This exercise looks for a formation energy of -2.09 eV/atom, within 0.05 eV/atom, among 10 crystals that contain strontium. Candidates are run one after the other with r2SCAN+D4 in the unnamed code.

For each candidate the mean nearest-neighbour distance is already known from previous calculations, as shown below.

```
candidate    structure  mean nearest-neighbour distance (Å)
SrBi2O6          P-31m                                2.158
Sr2NF            Fd-3m                                2.611
BaSrCu2S2F2       P4mm                                2.447
SrZn2O3           Immm                                2.098
Ba2Sr2P2O       I4/mmm                                2.806
SrCd2O3           Immm                                2.279
SrSi2           P4_332                                2.673
Sr2As           I4/mmm                                3.182
Sr3SiO            Pnma                                2.676
Sr3Al2O6        I4/mmm                                2.031
```

For crystals that contain strontium, earlier results link a larger mean nearest-neighbour distance to a higher formation energy in most cases. The choice of candidates follows this rule.

The search begins with Sr3Al2O6, which gives -3.21 eV/atom.

Since the value is below the target, the next choice is SrSi2, whose mean nearest-neighbour distance is larger at 2.673 Å. The result is -0.43 eV/atom.

Drawing a straight line through the last two results gives a mean nearest-neighbour distance of about 2.290 Å for the target. Next, then, is SrCd2O3 (2.279 Å), with -1.79 eV/atom.

A straight line through the last two results puts the target at a mean nearest-neighbour distance of about 2.192 Å. Of those left, SrBi2O6 comes nearest (2.158 Å), and it gives -1.54 eV/atom.

The rule of thumb fails for SrBi2O6, whose result moved away from the target. Since the mean nearest-neighbour distance is not the only factor, we keep searching. We need a lower value and therefore a smaller mean nearest-neighbour distance. The next candidate, SrZn2O3 (2.098 Å), yields -2.10 eV/atom.

This crystal is the one that was looked for, and the search ends.